To find which of 9 crystals that contain boron has a band gap of 0.548 eV within 0.080 eV, I calculated the candidates one by one with PBE+D3 in CP2K 2026.2.

The volume per atom of each candidate is known from earlier calculations and is listed below.

| candidate | volume per atom (Å³) |
|---|---|
| GaBPN (P-6m2) | 15.561 |
| AlBN2 (R3m) | 8.235 |
| InBAs2 (P3m1) | 20.897 |
| AlBAs2 (R3m) | 18.509 |
| AlBPN (P3m1) | 11.432 |
| AlBP2 (R3m) | 15.917 |
| GaBAs2 (P3m1) | 18.454 |
| Al2GaBAs4 (Cm) | 21.153 |
| MgB2C2 (P-3m1) | 7.380 |

I picked the next candidate using a trend seen in earlier results for crystals that contain boron, where those with a larger volume per atom mostly have a smaller band gap. For the first candidate, InBAs2, the calculation gives 0.000 eV. To raise the result, I turned to GaBAs2, which has a smaller volume per atom of 18.454 Å³. Its result is 0.000 eV. The value is below the target. Moving to a smaller volume per atom, I calculated AlBP2, whose volume per atom is 15.917 Å³, and found 0.587 eV. That is within the tolerance of the target, and I stopped the search at this crystal.